# Adjusting uniaxial strain along x to bring ZnSiP2 (chalcopyrite) to a target volume per atom

Aim of these runs: find the uniaxial strain along x at which the volume per atom of ZnSiP2 (chalcopyrite) comes to 18.68 Å³ within 0.03 Å³. Method: LDA, program: the unnamed code. Runs are possible at 0, +0.75, +1.5, +2.25 and +3 % only, so I have to work with those points.

Run 1, at 0 %, gives 18.27 Å³.

The last result is too low, and stretching a crystal usually gives it more volume. I therefore chose +0.75 % as the next setting. Result: 18.40 Å³.

The linear estimate from the last two runs is about +2.37 %. Nearest setting available: +2.25 %. Result: 18.68 Å³.

Close enough to 18.68 Å³. I stop the search after three runs.